Out of 9 crystals that contain aluminium, we look for one with a bulk modulus of 165.65 GPa, within 5.00 GPa, and compute the bulk modulus one candidate at a time with PBE in VASP. Earlier calculations already give the mean nearest-neighbour distance of each candidate, so we list them here.

```
candidate           mean nearest-neighbour distance (Å)
Al2Pt (I4/mmm)                                     2.60
Li2LaAl (Heusler)                                  3.02
AlIn3N4 (Pm-3m)                                    2.29
Al4GaAsP4 (Cm)                                     2.39
Al3Rh (Cu3Au type)                                 2.74
AlGaIn2As4 (P-42m)                                 2.54
Al4SbAs3 (P-43m)                                   2.52
Al3AsP2 (P3m1)                                     2.40
AlInB2N4 (P3m1)                                    1.69
```

For crystals that contain aluminium, earlier results tell us something useful: when the mean nearest-neighbour distance is larger, the bulk modulus is mostly lower. So we let the mean nearest-neighbour distance steer the search. We try Al3AsP2 first and find 77.23 GPa. Since we're below the target, we try AlInB2N4, with its smaller mean nearest-neighbour distance of 1.69 Å. It gives 207.26 GPa. That is too high, so we pick a crystal with a larger mean nearest-neighbour distance: AlIn3N4, at 2.29 Å, which gives 175.54 GPa. That lands too high. We choose Al4GaAsP4, which has a larger mean nearest-neighbour distance of 2.39 Å, and get 78.48 GPa. So here is where the search ends. The results so far and the rule we follow put the mean nearest-neighbour distance we want between 2.29 Å and 2.39 Å, but none of the untried candidates falls in that window. The closest we get is AlIn3N4's, at 175.54 GPa.